# Which biaxial strain in the (0001) plane gives GeSn (R-3m) the mean nearest-neighbour distance we want?

For GeSn (R-3m), the aim is a mean nearest-neighbour distance of 2.632 Å, within 0.002 Å. The question is what biaxial strain in the (0001) plane gets there, and revTPSS calculations in VASP 6.6.1 answer it. Here the choice is restricted: a run can be set up at 0, +1, +2 and +3 %, but nowhere else.

The first run, at +3 %, gives 2.661 Å.
The result so far is too high, and physics points the way: stretching a crystal usually moves its atoms apart. Moving accordingly to +1 % gives 2.639 Å.
A linear estimate puts the target at about +0.4 %. With 0 % as the closest available setting, the calculation returns 2.628 Å.
No available setting hits the target. Between the neighbouring settings 0 % and +1 %, the results bracket 2.632 Å without either being close enough. Of the pair, 0 % comes nearest, at 2.628 Å. Drawing a straight line between the two results suggests the target would be met at about +0.4 %.